Calculations with r2SCAN+rVV10, done in VASP, are used to find the biaxial strain in the (0001) plane at which the mean nearest-neighbour distance of GeSb4Te7 (P-3m1) comes to 2.9961 Å, within a tolerance of 0.0030 Å. For reference, the available settings are -2.4, -1.2, 0, +1.2 and +2.4 %, and no others.

A first run is made at 0 %. The result is 3.0098 Å. A value that is too high calls for a change of setting, and stretching a crystal usually moves its atoms apart. The next choice is -2.4 %, with a result of 2.9838 Å.

From the last two runs, a linear estimate gives roughly -1.3 %. The next run is at -1.2 %, the nearest available setting, with a result of 2.9966 Å. The result meets the target within the tolerance, which ends the search after three runs.